Here the share of Te replaced by Se is varied until the calculated density of states near the Fermi level of TiSn3Te4S4 (C2/m) lies within 0.01 states/eV per atom of 0.24 states/eV per atom. All runs use r2SCAN in VASP 6.6.1. No runs can be made between the listed settings, which are 0, 25, 50 and 75 %.

The first run, at 25 %, gives 0.28 states/eV per atom. This is too high, and a single run does not show which way the setting should move, so a second run follows at 0 %. It gives 0.34 states/eV per atom. The linear estimate from the last two runs is about 42 %. Taking the nearest available setting, 50 %, the calculation gives 0.24 states/eV per atom. Since the result falls inside the tolerance, the search is complete after three runs.